### Screening crystals that contain phosphorus for a target mean nearest-neighbour distance

Which of 14 crystals that contain phosphorus has a mean nearest-neighbour distance of 2.3940 Å, to within 0.0200 Å? Each candidate is calculated in turn with PET-MAD-S 1.6 in UPET 0.3.1.

The table below gives the known mean atomic mass of every candidate.

```
candidate  structure  mean atomic mass (u)
HfZnP2           R3m                 76.45
Y2Hf3PC4         R3m                 79.23
CdSnP2           R3m                 73.27
AlIn2Sb2P       P3m1                 88.52
BaHfBiP          R3m                138.94
GeSb2P2I2        R3m                 90.27
AlIn2AsP2       P3m1                 65.58
V3WP4          P-3m1                 57.57
Sc2PBr        P4/mmm                 50.20
In4As3P        P-4m2                 89.38
Al4In2PN5       P3m1                 36.55
Rb5PBr2       P4/mmm                 77.27
In4Sb3P        P-43m                106.94
TaNb5AsP5         Cm                 72.94
```

Candidates are picked using a trend seen in earlier results for crystals that contain phosphorus, where a higher mean atomic mass mostly goes with a larger mean nearest-neighbour distance.

Starting with GeSb2P2I2, the result is 2.8058 Å.

Since this lies above the target, the next candidate is V3WP4, with a lower mean atomic mass of 57.57 u. It gives 2.3926 Å.

This is the crystal that matches 2.3940 Å, so the search finishes here.